The question is at which biaxial strain in the (0001) plane the electronic permittivity of ScInN2 (R-3m) reaches 9.406, within 0.030. Calculations with PBE in VASP are used to answer it. Runs can be carried out at -2, -1, 0, +1 and +2 %, and at no other setting.

The first setting tried is 0 %. It gives 9.240. This value is too low. One run does not show which way to move, so a second run is made at −2 %. It gives 9.021. The last change took the value further from the target. The setting is moved to the other side, to +1 %. The result is 9.387. With this value the target is reached within the tolerance. The search is complete.

The table below lists all runs described above. They appear in the order in which they were made.

| strain (%) | electronic relative permittivity |
|---|---|
| 0 | 9.240 |
| −2 | 9.021 |
| 1 | 9.387 |